This search looked for a crystal among 13 crystals of three elements with a Debye temperature of 105.00 K, within 20.00 K. The Debye temperature was computed one candidate at a time, with r2SCAN in VASP.

The following table gives the mean nearest-neighbour distance of the candidates, which had been calculated earlier.

| candidate | mean nearest-neighbour distance (Å) |
|---|---|
| HfRuSi (Pnma) | 2.5497 |
| HfTiC2 (P4/mmm) | 2.2452 |
| SrPd2O6 (P-31m) | 2.0221 |
| Cs4SeS (R-3m) | 3.5608 |
| Mg4TeS3 (Cm) | 2.4911 |
| Al2InNi3 (P-3m1) | 2.4643 |
| MgHgSe2 (P-4m2) | 2.5995 |
| IrRuO4 (I4_1md) | 1.9528 |
| Cs2ReCl6 (Fm-3m) | 2.6614 |
| AlGaRu2 (Heusler) | 2.5904 |
| TiSi3O8 (Cmmm) | 1.7900 |
| Hg3PbTe4 (Pm-3m) | 3.1079 |
| Ca3GeN (Pm-3m) | 2.5999 |

The choice was guided by earlier results for crystals of three elements, in which a larger mean nearest-neighbour distance was mostly found together with a lower Debye temperature.

The first candidate was HfRuSi, with a calculated Debye temperature of 401.01 K.

To bring the value down, a candidate with a larger mean nearest-neighbour distance was needed. The choice was Hg3PbTe4, at 3.1079 Å, and its result was 144.13 K.

This was too high, so a crystal with a larger mean nearest-neighbour distance was chosen next: Cs4SeS, whose mean nearest-neighbour distance was 3.5608 Å. It gave 110.76 K.

This crystal was therefore the one sought, found after three runs.